For CsCl (rock salt), the thickness of a film with (001) faces is varied until the minimum direct gap equals 5.72 eV within 0.01 eV. Each run is an HSE06 calculation in VASP. The geometries used here come from an earlier relaxation with PBE. The accessible settings are limited to 3.5, 7.1, 10.6 and 14.2 Å.

The search starts at 14.2 Å, which gives 5.76 eV. The first run used an end setting of the range and the result was too high. Only settings on one side remain. The next run uses 10.6 Å, which gives 5.75 eV. The step was too small. Going further, to 7.1 Å, gives 5.72 eV. This is within tolerance of the target, and the search ends.